**Determination of the pressure at which In3Cu2Sn (Amm2) reaches a target lattice parameter a**

Objective: find the pressure at which the lattice parameter a of In3Cu2Sn (Amm2) reaches 4.385 Å within 0.002 Å. Each run is a PBEsol calculation in VASP. Runs are available only at the following settings: 0, 1.5, 3 and 4.5 GPa.

Starting at 0 GPa, the result is 4.400 Å. As pressure usually shortens the lattice parameters, a value that is too high indicates on which side to continue. The next run uses 3 GPa and yields 4.367 Å. A straight line through the two most recent results crosses the target at approximately 1.4 GPa. Calculated at 1.5 GPa: 4.384 Å. The result agrees with the target of 4.385 Å within the tolerance. The search is complete after three runs.